The search described below seeks the strain along [100] under uniaxial stress at which AlGa2As2P (I-4m2) has a volume per atom of 22.83 Å³, within 0.01 Å³, with every run done with GFN1-xTB in tblite 0.8.0. Runs are available at -0.75, 0, +0.75 and +1.5 % and at no other settings, which means the setting in question can only be one of these.

Starting at 0 %, the calculation gives 22.67 Å³.

It is known that stretching a crystal usually gives it more volume. With the current value too low, this pointed the search toward +1.5 %, and the run there gave 22.83 Å³.

Since the value is within the tolerance, the search ends at this run, having used two runs in total.